The question addressed is which of 14 crystals of space group Pmn2_1 reaches a longitudinal speed of sound of 5.200 km/s, within 0.100 km/s. The longitudinal speed of sound is obtained candidate by candidate from MACE-MPA-0 calculations in MACE.

The table below lists the volume per atom of the candidates, taken from earlier calculations.

```
candidate	volume per atom (Å³)
Li2ZnSnS4	21.905
MoSiGe	15.114
ZrIr2MoSi2	15.104
TaIr2MoSi2	14.372
Li3SbO4	12.064
ZnBi2O6	14.122
ZrRuN	13.315
ZrPtSi2	15.720
ZrTaIr2Si2	15.535
TiNbO4	11.504
NbAlO4	13.768
OsTeSe	21.133
NbCo2MoSi2	12.915
ZrSiSnC	16.797
```

The choice of candidates is guided by earlier results for crystals of space group Pmn2_1, in which a larger volume per atom mostly accompanies a lower longitudinal speed of sound.

For ZnBi2O6, the first candidate, the longitudinal speed of sound comes out as 4.225 km/s. This is too low, so a crystal with a smaller volume per atom is taken next. The choice is TiNbO4, with a volume per atom of 11.504 Å³, and it gives 7.737 km/s. According to a linear estimate based on the last two results, the target corresponds to a volume per atom of about 13.395 Å³. ZrRuN, at 13.315 Å³, is the closest candidate remaining and gives 5.207 km/s. Accordingly, this is the crystal sought, and the search is concluded.